**Matching a required ionisation energy within films with (100) faces**

The task is to find which of 11 films with (100) faces has an ionisation energy of 8.17 eV, within 0.20 eV. We calculate the ionisation energy one candidate at a time with HSE06@PBE in GPAW. The crystal structures come from an earlier relaxation with PBE. The table below lists the band gap of each candidate from earlier calculations.

\begin{tabular}{lrrr}
\hline
candidate & crystal structure & film & band gap (eV) \\
\hline
SiGe(100) & Pmma & 9.9 Å, H-capped & 1.7 \\
CsCSN(100) & – & 8 Å, S at the surface & 5.0 \\
Al3B2P5(100) & Imm2 & 7.2 Å & 1.7 \\
MgF2(100) & rutile & 11.7 Å & 8.6 \\
YAlGaN3(100) & P2\_1 & 15.3 Å & 3.0 \\
MgZnO2(100) & Pmn2\_1 & 9.9 Å & 3.8 \\
GaIn2AsP2(100) & Imm2 & 4.2 Å & 2.5 \\
NbGaO4(100) & Cmmm & 6.5 Å & 3.7 \\
SiGeO4(100) & Cmmm & 12.3 Å & 4.5 \\
GaAlN2(100) & Pca2\_1 & 5.5 Å & 3.3 \\
Si3Pb2C5(100) & C2 & 11.2 Å & 1.4 \\
\hline
\end{tabular}

For films with (100) faces, earlier results link a larger band gap to a higher ionisation energy in most cases, and the search follows this trend.

1. The first candidate is YAlGaN3(100), with an ionisation energy of 4.61 eV.
2. Too low. The next choice is CsCSN(100), with a larger band gap of 5.0 eV, and it returns 6.16 eV.
3. Below target. Next comes MgF2(100), with a larger band gap (8.6 eV), and the result is 11.36 eV.

The search ends without a match. The results so far and the search rule put the wanted crystal at a band gap between 5.0 eV and 8.6 eV, but no untried candidate falls in that range. The closest result belongs to CsCSN(100), at 6.16 eV.